Here the question is at what biaxial strain in the (0001) plane the minimum direct gap of MgCdGeSnO6 (R3) comes to 3.624 eV within 0.030 eV, and it is answered by PBE0@PBE calculations run in GPAW. Prior to computing the properties, each structure was relaxed with r2SCAN. At -3, -1.5, 0, +1.5 and +3 %, and at no other setting, runs could be performed.

At 0 %, the initial value is 4.002 eV.

One value that is too high does not indicate how the setting should change, so +3 % is tried next and gives 3.639 eV. Since this is within the tolerance, no further runs are needed, and the search is complete after two runs.